**Search for a target maximum zone-centre phonon frequency without LO shift among crystals of three elements**

Calculations with WC in SIESTA, carried out for one candidate at a time, are used to find which of 14 crystals of three elements has a maximum zone-centre phonon frequency without LO shift of 197 cm⁻¹ within 20 cm⁻¹.

The table below lists the bulk modulus of each candidate, taken from earlier calculations.

```
candidate           bulk modulus (GPa)
Al2SbAs (P3m1)                      60
Mg3HgF8 (C2/m)                      73
NaAuCl2 (P4/mmm)                    51
GaCuSe2 (I-42d)                     66
YIn2N3 (P-3m1)                     173
Zn2AsI (R3m)                        35
Na4HgAs2 (R-3m)                     23
CdPb2Te3 (P-3m1)                    48
Li2AgF3 (P6_3/mcm)                  68
Zn3TeS2 (I-4m2)                     65
B2SbAs (P3m1)                      111
LaH2F (P6/mmm)                      58
AgAuSn3 (C2)                        56
KTiS2 (P-3m1)                       67
```

Among crystals of three elements, a higher bulk modulus has in earlier results mostly gone together with a higher maximum zone-centre phonon frequency without LO shift, and the selection follows this relation.

The first candidate is CdPb2Te3, with a maximum zone-centre phonon frequency without LO shift of 120 cm⁻¹.

This is too low, so a crystal with a higher bulk modulus is taken next: Al2SbAs, whose bulk modulus is 60 GPa. It gives 356 cm⁻¹.

By a linear estimate, the target corresponds to a bulk modulus of about 52 GPa. NaAuCl2, whose bulk modulus of 51 GPa is nearest among the remaining candidates, yields 235 cm⁻¹.

The search ended without a match. The results so far and the rule that guided the search place the wanted crystal at a bulk modulus between 48 GPa and 51 GPa, but none of the untried candidates lies in that range. The closest result was that of NaAuCl2, at 235 cm⁻¹.